The aim is the pressure at which SiGePb2C4 (P3m1) has a volume per atom of 13.52 Å³, to within 0.07 Å³. Calculations use PBE in VASP 6.6.1. Runs are restricted to 0, 5, 10 and 15 GPa, and the search is confined to these settings.

Starting at 10 GPa, the result is 13.89 Å³. It is known that pressure lowers the volume per atom. Because the current value is too high, the next run used 15 GPa and obtained 13.51 Å³. That result is within the tolerance, and the search stops after two runs. Interpolating between the runs places exactly 13.52 Å³ near 14.87 GPa.